This page tracks a search: what biaxial strain in the (111) plane brings the density of CdF2 (fluorite) to 6.127 g/cm³, to within 0.005 g/cm³? The calculations use PET-OMat-S+D3(BJ) in UPET. We pick the answer from 0, +0.8, +1.6 and +2.4 %, because those are the only settings we can run.

Our first run uses 0 % and returns 6.160 g/cm³.

So far the result is too high. We know that stretching a crystal usually lowers its density, so the next run uses +0.8 % and gives 6.128 g/cm³.

The result falls within the tolerance, and we stop after two runs.